Finding the pressure that gives Ga2Cu2Se3S (C2) a target density

For Ga2Cu2Se3S (C2), we seek the pressure at which the density equals 5.53 g/cm³ within 0.01 g/cm³, using PBEsol calculations in the unnamed plane-wave code. For reference, the available settings are 0, 1, 2, 3 and 4 GPa, and no others.

The search starts at 0 GPa, with a result of 5.39 g/cm³. A value that is too low calls for a change of setting, and pressure raises the density. The next choice is 2 GPa, with a result of 5.53 g/cm³. This lies within the tolerance, so the search ends after two runs.